### Locating a desired Drude plasma energy among crystals with the fcc structure

Which of 9 crystals with the fcc structure comes to a Drude plasma energy of 9.62 eV, within 0.30 eV? Calculations with PBEsol in GPAW, made one candidate at a time, answer this. Earlier calculations give the volume per atom for every candidate, as shown below.

```
candidate,volume per atom (Å³)
Y,30.8
Ir,14.0
Zr,22.2
In,25.5
Rh,13.6
Tl,28.0
Pd,14.6
Pt,15.1
Ba,58.9
```

The choice was guided by earlier results for crystals with the fcc structure, in which a larger volume per atom mostly came with a lower Drude plasma energy.

I began with Ba, which gave 2.92 eV. This is too low, so I turned to a crystal with a smaller volume per atom: In, whose volume per atom is 25.5 Å³. It gave 10.81 eV. A straight line through the last two results put the target at a volume per atom of about 30.5 Å³. Of the remaining candidates, Y came nearest (30.8 Å³) and gave 4.40 eV. I estimated the required volume per atom at about 26.5 Å³ with a straight line through the last two points. Tl, at 28.0 Å³, was the closest match left and gave 9.30 eV. The search produced no crystal with the desired property. The closest value, 9.30 eV, was obtained for Tl. According to the computed results and the selection rule, a suitable crystal should have a volume per atom between 25.5 Å³ and 28.0 Å³, but none of the candidates still untried has a volume per atom in that range.